For CdSe (rock salt), we look for the strain along [001] under uniaxial stress at which the volume per atom comes to 22.42 Å³, allowing a deviation of 0.01 Å³. Each run uses AM05 in VASP. Calculations are available only at the following settings: -1.5, -0.75, 0, +0.75 and +1.5 %.

The first run, at +0.75 %, gives 22.57 Å³. So far the result is too high. We know that stretching a crystal usually gives it more volume. Following that, the next run uses -0.75 % and yields 22.43 Å³. That value lies close enough to the target of 22.42 Å³, and the search stops after two runs.